For NaLiNb2O6 (R3), we search for the biaxial strain in the (11-20) plane that brings the volume per atom to 12.8 Å³, within 0.1 Å³. Each run uses PET-OMat-S in UPET 0.3.1. The available runs use -1.5, 0, +1.5 and +3 %, and nothing lies in between.

A first run at 0 % returns 12.6 Å³.

So far the value is too low. We know that stretching a crystal usually gives it more volume. This points to +3 % as the next setting, and it yields 13.1 Å³.

The last two runs, joined by a straight line, point to about +1.2 %. At +1.5 %, the nearest available setting, we find 12.8 Å³.

This lies within the tolerance, so the search stops after three runs.